The maximum zone-centre phonon frequency without LO shift of ZrN (rock salt) is to be brought to 488 cm⁻¹, within 1 cm⁻¹, by varying the biaxial strain in the (001) plane. Each run is a PBE calculation in VASP. The accessible settings are limited to 0, +1, +2 and +3 %.

The first run, at 0 %, gives 477 cm⁻¹. The value from the first run, taken at an end of the range, is too low. This leaves the settings on one side only, and +2 % comes next, giving 490 cm⁻¹. The runs at 0 % and +2 % bracket the target. A run at +1 %, between them, gives 484 cm⁻¹. No setting meets the target. +1 % and +2 % are neighbours whose results bracket 488 cm⁻¹, but neither lies within the tolerance. The closer is +2 %, with 490 cm⁻¹. A straight line between the two reaches 488 cm⁻¹ at about +1.7 %.